## Search among sheets that contain selenium for a given interlayer binding energy

Goal: find one of 10 sheets that contain selenium with an interlayer binding energy of 0.42 J/m², within 0.01 J/m². Candidates are calculated one by one with PBE+D3(BJ) in GPAW. Earlier calculations give the layer spacing of every candidate. The values are listed below.

| candidate | form | layer spacing (Å) |
|---|---|---|
| GaInSe2 | turned 180°, Se over a hollow | 8.1184 |
| BiSbTeSe2 | parallel, Se over Sb | 10.0192 |
| TiSe2 | turned 180°, Se over a deeper Se | 6.0865 |
| SnSe2 | turned 180°, Se over Se | 6.9296 |
| GaSbSe2S | parallel, Se over Se | 9.0692 |
| MoTeSe | turned 180°, Se over Te | 7.2483 |
| Al2SeS | turned 180°, Se over S | 8.5787 |
| Y2Te2Se | turned 180°, Te over Te | 10.6627 |
| HfTeSe | turned 180°, Te over Te | 6.4742 |
| NbSeS | parallel, Se over a hollow | 6.0650 |

The search relies on a rule for sheets that contain selenium. From earlier results, those with a larger layer spacing mostly show a lower interlayer binding energy.

1. The search begins with GaInSe2, which gives 0.30 J/m².
2. This is too low. So a crystal with a smaller layer spacing is next: TiSe2, with 6.0865 Å. It gives 0.49 J/m².
3. By a straight line through the last two points, the target lies at a layer spacing near 6.8351 Å. We pick SnSe2, with 6.9296 Å. It gives 0.20 J/m².
4. A straight line through the last two results puts the target at a layer spacing of about 6.2900 Å. Among those left, HfTeSe comes nearest (6.4742 Å). It gives 0.42 J/m².

This is the crystal the search looked for.